## Selection of a crystal by net spin moment per atom from crystals of space group P6_3/mmc

We sought, among 16 crystals of space group P6_3/mmc, a crystal with a net spin moment per atom of 0.20 μB to within 0.05 μB. Candidates were calculated one after another with PBE+U using VASP 6.6.1. As a starting point, the table below lists the volume per atom of each candidate as obtained in earlier calculations.

| candidate | volume per atom (Å³) |
|---|---|
| CaEu2Ga3Si3 | 22.8 |
| Cs3V2F9 | 20.0 |
| EuCd4Ni4 | 19.1 |
| Ba3Fe2MoO9 | 13.8 |
| Sr3Mn2RuO9 | 12.5 |
| InFeHg4O7 | 15.8 |
| GdAl3B3 | 15.0 |
| Ba3VIr2O9 | 13.6 |
| Rb3CrGe2O7 | 16.0 |
| Ba3V2NiO9 | 13.3 |
| Cs3Mg2MnF9 | 16.6 |
| CsK2Co3F9 | 15.2 |
| Mg4ScCrO7 | 12.0 |
| EuMg2Cu9 | 15.3 |
| CsK2Co2F9 | 16.9 |
| EuVGe3 | 19.6 |

Earlier results for crystals of space group P6_3/mmc show that those with a larger volume per atom mostly have a larger net spin moment per atom. This trend was used to guide the choice among the candidates.

The first candidate, Ba3VIr2O9, gives a net spin moment per atom of 0.07 μB. With the value below the target, the search moved to GdAl3B3, a crystal with a larger volume per atom (15.0 Å³), which gives 0.00 μB. The result for GdAl3B3 runs counter to the rule of thumb, and the volume per atom therefore cannot be the only consideration. To raise the result, we selected a crystal with a larger volume per atom: Rb3CrGe2O7, at 16.0 Å³. Its calculation yields 0.23 μB. As this value matches the target within the tolerance, the search ends with this crystal, after three runs in total.